## Finding the thickness of a film with (0001) faces at which CdSnO3 (R-3) reaches a set minimum direct gap

Goal: the thickness of a film with (0001) faces at which the minimum direct gap of CdSnO3 (R-3) reaches 2.05 eV, within 0.03 eV. Calculations use PBE in SIESTA. Structures come from an earlier relaxation with PBEsol. The choice is limited to 5, 10, 15 and 20 Å. Runs at other settings are not possible.

At 15 Å, the first calculation gives 1.48 eV. This is too low. One run does not show which way to go, so a second run is made at 5 Å. It gives 2.04 eV. This is close enough. The search is complete after two runs.